Calculations with PET-OMat-S in UPET 0.3.1 are used to locate the pressure at which the lattice parameter c of YSc2InO6 (R32) reaches 13.8597 Å to within 0.0400 Å. Runs are limited to 0, 4, 8 and 16 GPa, and no intermediate settings are available.

We begin at 4 GPa, which gives 13.7793 Å. Physically, pressure usually shortens the lattice parameters. As the value so far is too low, the next run was made with 0 GPa, which yields 13.9910 Å. The settings 0 GPa and 4 GPa are neighbours, and their results bracket the target of 13.8597 Å. Neither result is within the tolerance, so no setting satisfies the search. The best available is 4 GPa, which gives 13.7793 Å, while a linear estimate places the target at about 2.5 GPa.